Which of these 9 crystals that contain strontium has a volume per atom of 14.201 Å³, within 0.500 Å³? I calculated the volume per atom with r2SCAN in VASP, one candidate at a time.

This table gives the mean atomic mass of each candidate, known before the search.

| candidate | structure | mean atomic mass (u) |
|---|---|---|
| SrIn2 | P6/mmm | 105.8 |
| Sr2TaRuO6 | P4/mmm | 55.3 |
| Sr2NbBiO6 | I4/m | 57.3 |
| RbSrAu10 | P6/mmm | 178.6 |
| BaSr2Hf3O9 | P4/mmm | 66.1 |
| SrNiO2 | Cmcm | 44.6 |
| Sr2Ca2As2O | I4/mmm | 60.2 |
| Sr2AgAuO4 | C2/m | 68.0 |
| Sr2MgSn2O7 | P-42_1m | 45.7 |

Among crystals that contain strontium, a higher mean atomic mass has mostly gone with a larger volume per atom in earlier results, so I let that guide which candidate to try.

1. I started with RbSrAu10, which gives 21.648 Å³.
2. Since the result is above the target, I picked SrIn2, with a lower mean atomic mass of 105.8 u. Its result is 31.061 Å³.
3. For SrIn2 the value went the wrong way despite its mean atomic mass. The rule of thumb does not hold every time, and I carried on. Since the result is above the target, I picked SrNiO2, with a lower mean atomic mass of 44.6 u. Its result is 13.893 Å³.

This crystal is the match, and the search is finished after three runs.